Finding a crystal with a chosen band gap among crystals that contain magnesium

The goal is to find which of 11 crystals that contain magnesium has a band gap of 3.82 eV, within 0.10 eV. The band gap is calculated with r2SCAN in VASP 6.6.1, one candidate at a time. A relaxation with PBE was done first. The calculations here use the resulting structures. The mean atomic mass does not need to be calculated. The table lists it for every candidate.

| candidate | mean atomic mass (u) |
|---|---|
| MgFeO2 (R-3m) | 28.0 |
| Mg3Mn2Cd3O8 (Pmm2) | 40.5 |
| MgCuAsCl (I-4m2) | 49.6 |
| Mg3ZnO4 (R-3m) | 25.3 |
| TmMg (CsCl type) | 96.6 |
| MgZn2N2 (P-3m1) | 36.6 |
| Mg2WMoO8 (C2) | 38.0 |
| CaMg2Sb2 (P-3m1) | 66.4 |
| MgZn7O8 (Pm) | 38.1 |
| MgTeO (R3) | 56.0 |
| Mg4SiSnO8 (F-43m) | 26.6 |

The choice of candidate follows earlier results. For crystals that contain magnesium, the band gap mostly falls as the mean atomic mass rises.

The first crystal to be calculated is MgFeO2. It gives 0.00 eV. This result is too low. So the next candidate should have a lower mean atomic mass. I chose Mg3ZnO4, with a mean atomic mass of 25.3 u. It gives 3.83 eV. This crystal meets the target. No further candidates need to be checked.